The task: among 13 crystals of three elements, find one whose minimum direct gap is 2.181 eV, within 0.100 eV. We run LDA in CP2K for one crystal at a time. Here is the mean atomic mass of each candidate. These values are already known.

| candidate | structure | mean atomic mass (u) |
|---|---|---|
| BiClO | P4/nmm | 86.81 |
| AlInAs2 | I-42d | 72.91 |
| Na3BS3 | C2/c | 25.14 |
| Si7SnC8 | Cm | 25.71 |
| Al2GaN3 | I4/mmm | 27.62 |
| Al2HgS4 | I-4 | 54.68 |
| ZrIN | Pmmn | 77.38 |
| AlGa6Sb7 | Imm2 | 92.69 |
| Mg3H4Se5 | P-3m1 | 39.32 |
| Al4SbAs3 | P3m1 | 56.81 |
| Al2Ge2O7 | C2/c | 28.29 |
| CdSiAs2 | I-42d | 72.58 |
| Al3BN4 | P-43m | 18.47 |

We can lean on earlier results for crystals of three elements. In those, crystals with a higher mean atomic mass mostly had a smaller minimum direct gap. The choice follows this trend. First candidate: Al4SbAs3. Its minimum direct gap is 0.680 eV. This is too low, so we go to a crystal with a lower mean atomic mass. That is Na3BS3, with 25.14 u. Its result is 2.466 eV. Draw a straight line through the last two results. It reaches the target near a mean atomic mass of 30.19 u. The closest remaining candidate is Al2Ge2O7 (28.29 u), and it gives 3.913 eV. Al2Ge2O7 moved us away from the target. The mean atomic mass alone does not decide the result. The search continues. We are above the target. So we look for a higher mean atomic mass. Al2HgS4, at 54.68 u, gives 2.233 eV. This is the crystal we were looking for.